Which of 14 crystals of space group R3m that contain sulfur has a longitudinal speed of sound of 4.197 km/s, to within 0.070 km/s? The longitudinal speed of sound is calculated for one candidate after another with PET-OMat-S in UPET. Earlier calculations already provide mean nearest-neighbour distance for all candidates, summarised in this table.

```
candidate   mean nearest-neighbour distance (Å)
Ge4SnTe4S                                 2.823
KCrSeS                                    2.662
GeSnSeS                                   2.719
MgBe3SeS3                                 2.179
Mg3Cd2TeS4                                2.530
Cd4HgS5                                   2.572
ZnHg3Se3S                                 2.521
CuGeTeS                                   2.621
NaCrSeS                                   2.577
GeS                                       2.548
LiCrSeS                                   2.498
Cd5Hg2S7                                  2.574
CdNiS2                                    2.300
Cd2TeS                                    2.647
```

Guiding the choice is a rule from earlier results for crystals of space group R3m that contain sulfur: as mean nearest-neighbour distance rises, longitudinal speed of sound mostly falls. The first candidate is KCrSeS, with a longitudinal speed of sound of 4.864 km/s. Too high. Next is Ge4SnTe4S, whose mean nearest-neighbour distance of 2.823 Å is larger, with a result of 3.066 km/s. Joining the last two results by a straight line gives a mean nearest-neighbour distance of about 2.722 Å. GeSnSeS, with 2.719 Å, is nearest among those left and yields 3.488 km/s. Closest so far is KCrSeS, at 4.864 km/s. Based on the results and the search rule, the wanted mean nearest-neighbour distance lies between 2.662 Å and 2.719 Å, but none of the candidates still untried falls there. The search is therefore closed without a match.